## Determination of the biaxial strain in the (0001) plane at which Si (P6_3/mmc) attains a given density

Calculations with MACE-MPA-0 in MACE are used to determine the biaxial strain in the (0001) plane at which the density of Si (P6_3/mmc) equals 2.16 g/cm³, within 0.01 g/cm³. The settings at which a calculation may be performed are restricted to 0, +1.5, +3 and +4.5 %.

A first run is made at 0 %, and a value of 2.27 g/cm³ is obtained. The next setting is fixed by the observation that stretching a crystal usually lowers its density. As the present value is too high, the run is made at +3 %. It gives 2.16 g/cm³. The result agrees with the target within the tolerance, so the search is stopped after two runs.